The task is to set the biaxial strain in the (001) plane so that the minimum optical phonon frequency of MgSiAs2 (I-42d) is 62 cm⁻¹, give or take 1 cm⁻¹. We use SevenNet-l3i5+D3(BJ) calculations in SevenNet. The runs are limited to -3, -1.5, 0, +1.5 and +3 %.

The first run is at 0 %. It gives 66 cm⁻¹. This is too high. One run does not show which way to go. So we make a second run at +3 %. It gives 74 cm⁻¹.

We draw a straight line through the last two results. It meets the target at about -1.5 %. So we run at -1.5 %, the closest available setting, and get 61 cm⁻¹. So the target of 62 cm⁻¹ is met within the tolerance. It took three runs.

The next table shows every run in the order it was done.

| strain (%) | min. optical phonon at Γ (cm⁻¹) |
|---|---|
| 0 | 66 |
| 3 | 74 |
| -1.5 | 61 |